This search aims to find the pressure at which CsLiPb2Cl6 (P4/mmm) attains a change in volume per atom of -11.2 %, to within 0.6 %, using PBE calculations in VASP 6.6.1. Only the settings 1.5, 3, 4.5 and 6 GPa were available for the calculations, and any answer must be drawn from them.

We begin at 6 GPa, which yields -18.8 %. With the first run at a limit of the range and its value too low, the search could move in one direction only. It turned next to 3 GPa, and the result was -11.1 %. This meets the target of -11.2 % within the tolerance, and the search stops.